**Searching crystals of space group I-4 for a target refractive index at 589 nm**

Among 10 crystals of space group I-4, the one with a refractive index at 589 nm of 1.553, within 0.060, is sought. The refractive index at 589 nm is calculated for one candidate at a time, with HSE06 in VASP 6.6.1.

Earlier calculations give the following values of band gap for the candidates.

```
candidate	band gap (eV)
Sc2CuAgS4	2.506
AlGaAu2Se4	0.762
AlGaAg2Se4	1.893
TiGeO4	6.215
GeSnO4	4.712
CuAgHgSiSe4	0.938
ZnCuAgSiSe4	1.468
AlGaCu2Se4	1.809
Li2AlGaSe4	3.625
MgCuAgSiSe4	1.876
```

Earlier results for crystals of space group I-4 show that those with a larger band gap mostly have a lower refractive index at 589 nm. This is used to guide the choice. A first calculation is made for AlGaCu2Se4. It gives 2.863. Too high a value is found. Next comes TiGeO4, whose band gap is larger, at 6.215 eV. The result is 1.557. This crystal is accordingly the one looked for, and no further crystals are examined.